Choosing the strain along [001] under uniaxial stress that gives Ba2TiSnO6 (P4/mmm) a wanted density

The question is at which strain along [001] under uniaxial stress the density of Ba2TiSnO6 (P4/mmm) reaches 6.637 g/cm³, within 0.004 g/cm³. Calculations with rigid-ion Morse in LAMMPS 22 Jul 2025 answer it. The only settings that can be computed are -1.2, 0, +1.2 and +2.4 %.

The first run is at +1.2 %. It gives 6.607 g/cm³. The current value is too low. From physics, stretching a crystal usually lowers its density. The search therefore moves to -1.2 %. This run gives 6.665 g/cm³.

The last two runs define a straight line. That line meets the target at about 0.0 %. The next run is at the nearest available setting, 0 %, and gives 6.637 g/cm³. The result falls inside the tolerance. The search is complete.

Here is the complete list of runs described above. They appear in the order in which they were carried out.

```
strain (%),density (g/cm³)
1.2,6.607
-1.2,6.665
0,6.637
```